For In3AsP2 (Cm), we look for the share of In replaced by Ru that brings the lattice parameter c to 9.88 Å, allowing a deviation of 0.01 Å, and we do so by running PBEsol calculations in the unnamed plane-wave code. In answering this, we are restricted to the settings at which a run can be made, namely 0, 5.56, 8.33 and 16.67 %.

Starting at 16.67 %, we obtain 9.71 Å. The first run was made at one end of the range of settings, and its value came out too low. Only settings on one side of it are left to try, so we turn next to 8.33 %, which gives 9.88 Å. Since this is within the tolerance of the target, the search ends at this point.